### Finding the strain along [100] under uniaxial stress that gives Zr2HfTiO8 (I-42m) a chosen effective electron mass

Let's find the strain along [100] under uniaxial stress at which the effective electron mass of Zr2HfTiO8 (I-42m) hits 3.08 mₑ, within 0.02 mₑ. We use VASP 6.6.1 with PBEsol for each run. The list of possible settings is short: -3, -1.5, 0, +1.5 and +3 %. Nothing outside that list can be run.

We begin at 0 %, which gives 2.89 mₑ. That is too low, and from one run we can't tell which way to go. So we try −1.5 % as well, which gives 2.98 mₑ. If we draw a straight line through the last two points, it hits the target near −3.2 %. So we run at −3 %, the closest available setting, and get 3.09 mₑ. That falls within the tolerance, so we are done.

For reference, the table collects all of those runs in sequence.

```
strain (%)	electron mass (mₑ)
0	2.89
-1.5	2.98
-3	3.09
```